We look for the shear strain between [100] and [010] at which Co2NiPtSi4 (Pm) has a mean nearest-neighbour distance of 2.2960 Å, within 0.0009 Å, and run MACE-MPA-0 calculations in MACE to find it. Only 0, +2.25, +4.5 and +6.75 % are available as settings for the runs.

Our first run uses +6.75 % and returns 2.2809 Å.

We begin at the edge of the range and get a value that is too low. This leaves one direction open, so we continue with +2.25 % and obtain 2.2933 Å.

We keep going the same way and try 0 %, which gives 2.2976 Å.

Between 0 % and +2.25 % there is no further setting to try, and neither result falls within the tolerance of the target. The best we have is 0 %, which gives 2.2976 Å. Interpolating linearly, 2.2960 Å would lie at about +0.8 %.

The following table collects the runs described above in the order in which they were carried out.

| strain (%) | mean nearest-neighbour distance (Å) |
|---|---|
| 6.75 | 2.2809 |
| 2.25 | 2.2933 |
| 0 | 2.2976 |